Problem: which of 10 crystals that contain platinum has a maximum zone-centre phonon frequency without LO shift of 307 cm⁻¹ within 8 cm⁻¹? The maximum zone-centre phonon frequency without LO shift is calculated one candidate at a time with PET-OMAD-S in UPET 0.3.1. Known mean atomic mass of the candidates:

```
candidate             mean atomic mass (u)
Ti2PtMo (Heusler)                     96.7
YPtBi (half-Heusler)                 164.3
SrGa3Pt (I4mm)                        98.4
AlPt5P (P4/mmm)                      147.6
NiPtSi2 (Pmc2_1)                      77.5
Zn3Pt4Si3 (P2/m)                     106.1
CuPtSb2 (P-3m1)                      125.5
LiIn2Pt (Heusler)                    107.9
PtSnO4 (P2/m)                         63.0
AlCuPt2 (P4/mmm)                     120.2
```

Earlier results for crystals that contain platinum show that those with a higher mean atomic mass mostly have a lower maximum zone-centre phonon frequency without LO shift. This guides the choice of the next candidate.

The first run, on CuPtSb2, yields 211 cm⁻¹. Too low. Next: LiIn2Pt, with a lower mean atomic mass (107.9 u). Result: 302 cm⁻¹. The tolerance is met, and this crystal is the one looked for. The search took two runs.